We require a crystal, from 10 phosphorus vacancies, whose defect formation energy is 2.8 eV (tolerance 0.1 eV). Each candidate is calculated in turn with GPAW at the LDA level. Values of maximum shift of a host atom from earlier calculations are available for all candidates and are given here.

| candidate | crystal structure | defect | max. shift of a host atom (Å) |
|---|---|---|---|
| Al2GaP3 | P3m1 | P vacancy (next to 4 Al), cell of 23 atoms | 0.38 |
| GaBAsP | R3m | P vacancy, −1.2% biaxial strain in the (0001) plane, cell of 27 atoms | 0.46 |
| Al2AsP | P-4m2 | P vacancy, cell of 63 atoms | 0.21 |
| Al3As2P | I-4m2 | P vacancy, cell of 29 atoms | 0.22 |
| GaP | zinc blende | P vacancy, cell of 31 atoms | 0.21 |
| K3P | P6_3/mmc | P vacancy, cell of 23 atoms | 0.38 |
| Al2PN | R3m | P vacancy, cell of 27 atoms | 0.36 |
| Ba2PCl | R-3m | P vacancy, cell of 27 atoms | 0.06 |
| InP | zinc blende | P vacancy, cell of 31 atoms | 0.27 |
| In2AsP | P-4m2 | P vacancy, cell of 31 atoms | 0.31 |

Earlier results for phosphorus vacancies show that those with a larger maximum shift of a host atom mostly have a lower defect formation energy. This guides the choice of candidates. The first calculation, for the P vacancy in K3P, yields 1.2 eV. Next comes the P vacancy in Al3As2P, chosen for its smaller maximum shift of a host atom of 0.22 Å because the last result was too low, and it yields 4.3 eV. The straight line through the two latest results meets the target at a maximum shift of a host atom of about 0.30 Å. Among the remaining crystals the P vacancy in In2AsP, with 0.31 Å, is closest, and its result is 2.6 eV. The last two results, joined by a straight line, point to a maximum shift of a host atom of about 0.30 Å. The P vacancy in InP, with 0.27 Å, is the closest remaining candidate and gives 2.8 eV. The result lies within tolerance of the target of 2.8 eV, so the search closes with this crystal.